Finding the thickness of a film with (11-20) faces that gives GaAlP2 (P3m1) a target ionisation energy

The question here is at which thickness of a film with (11-20) faces the ionisation energy of GaAlP2 (P3m1) reaches 6.14 eV, within 0.01 eV. We answer it with HSE06@PBE calculations in GPAW. Before these calculations, all structures had been relaxed with r2SCAN. Runs can be done at 3.8, 5.8, 7.7 and 9.6 Å, but not at any setting in between or beyond.

The first run, at 3.8 Å, gives 6.36 eV. Starting at one end of the range gave a value above what we want. From here the search can only go one way, so we try 5.8 Å. The result is 6.20 eV. The last step went the right way but not far enough, so the next run is at 7.7 Å, further on. It gives 6.14 eV. This lies within the tolerance, and we stop here after three runs.